## Searching crystals that contain carbon for a given effective hole mass

The task is to find, among 9 crystals that contain carbon, a crystal with an effective hole mass of 0.196 mₑ within 0.020 mₑ. We use r2SCAN in VASP and treat the candidates one by one. The following table gives, for every candidate, the minimum direct gap known from earlier calculations.

| candidate | minimum direct gap (eV) |
|---|---|
| Si2GeCO8 (C2) | 5.45 |
| Ga4SeC2S (I-4) | 1.78 |
| GeSn6C5 (P31m) | 0.37 |
| MgSn3C4N8 (R-3m) | 2.17 |
| Si7SnC8 (F-43m) | 1.74 |
| CsPbHCO3 (P-6m2) | 1.53 |
| Si11C (C2) | 0.58 |
| Si5PbC6 (P31m) | 2.93 |
| Si6GeC5 (P31m) | 1.86 |

For crystals that contain carbon, previous results indicate that minimum direct gap and effective hole mass mostly rise together, so that a larger minimum direct gap points to a larger effective hole mass. This serves as a guide in the search.

We take Ga4SeC2S first and obtain an effective hole mass of 0.304 mₑ.

We are above the target and move to CsPbHCO3, whose minimum direct gap of 1.53 eV is smaller. This gives 0.200 mₑ.

Here the result agrees with the target of 0.196 mₑ, which identifies this crystal as the one sought.